Task: find the share of S replaced by Se at which WS2 (R3m) has a volume per atom of 18.421 Å³ ± 0.100 Å³, using rev-vdW-DF2 in VASP. The available settings are 0, 16.7, 50, 83.3 and 100 %, and no others.

A first calculation at 83.3 % yields 20.235 Å³. That is too high, and one run does not show which way to go, so a second run follows at 16.7 %: 18.450 Å³. That meets the target 18.421 Å³ within the tolerance. Search complete after two runs.